Finding the biaxial strain in the (001) plane that gives AlNiF5 (Immm) the wanted strain normal to the plane

Goal: find the biaxial strain in the (001) plane at which the strain normal to the plane of AlNiF5 (Immm) is -0.18 %, give or take 0.02 %. The calculations are done with PBEsol+U in SIESTA 5.4.2. Runs can only be done at the following settings: -1.6, -0.8, +0.8 and +1.6 %.

The first run, at -1.6 %, gives 0.22 %.

So far the result is too high. The physics helps here: a crystal that is stretched in a plane usually gets thinner across it. Following that, we go to +0.8 %, which gives -0.11 %.

A straight line through the last two runs reaches the target at about +1.31 %. The nearest available setting is +1.6 %, which gives -0.23 %.

So the target of -0.18 % is bracketed by two neighbouring settings, +0.8 % and +1.6 %, without either being close enough. The closest result is -0.23 %, for +1.6 %. A linear estimate between the two puts the crossing at about +1.27 %.